Tuning the mean nearest-neighbour distance of CdTe (zinc blende) by biaxial strain in the (001) plane

For CdTe (zinc blende), the biaxial strain in the (001) plane is sought that gives a mean nearest-neighbour distance of 2.7964 Å to within 0.0020 Å. Each setting is evaluated with Stillinger-Weber in LAMMPS. Because the runs were restricted to -2, -1, 0, +1 and +2 %, intermediate settings are not considered here.

The first run, at 0 %, gives 2.8174 Å. As the result is too high and stretching a crystal usually moves its atoms apart, the search moves to −1 %. That run gives 2.8070 Å.

A straight line through the last two runs reaches the target at about −2.0 %. The nearest available setting is −2 %, which gives 2.7970 Å. With this value inside the tolerance, no further runs are needed.